## Which share of Zn replaced by Hg gives ZnS (wurtzite) the wanted density

At which share of Zn replaced by Hg does ZnS (wurtzite) have a density of 7.30 g/cm³, within 0.20 g/cm³? The calculations below, done with r2SCAN in VASP 6.6.1, answer this. The setup allows runs at 0, 25, 50, 75 and 100 % and at no other settings.

Starting at 0 % gives 4.13 g/cm³.

With the first run at the limit of the range giving a value that was too low, every remaining setting lies on one side of it. Next in line was 50 %, which gave 6.07 g/cm³.

Drawing a straight line through the last two results puts the target near 82 %. I ran the nearest setting, 75 %, and got 6.79 g/cm³.

A linear estimate through the last two runs gives about 93 %. 100 % is the nearest setting there, with 7.37 g/cm³.

This meets the target of 7.30 g/cm³ within the tolerance, and the search stops after four runs.